At which strain along [11-20] under uniaxial stress does the band gap of Al2Ga2BP5 (R3m) reach 0.55 eV, within 0.01 eV? This is answered by calculations with PBE in CP2K. For this question, the available settings are -4.5, -3, -1.5 and 0 % only.

A first calculation at 0 % gives 0.77 eV. An extreme setting was used first, and the value it produced is above the target. Because no setting lies further out, the search proceeds inward to −1.5 %, which gives 0.73 eV. The value moved toward the target without reaching it, so we continue to −3 %. The result is 0.66 eV. A straight line through the last two runs reaches the target at about −5.4 %. The nearest available setting is −4.5 %, which gives 0.55 eV. This agrees with the target of 0.55 eV to within the tolerance, which ends the search after four runs.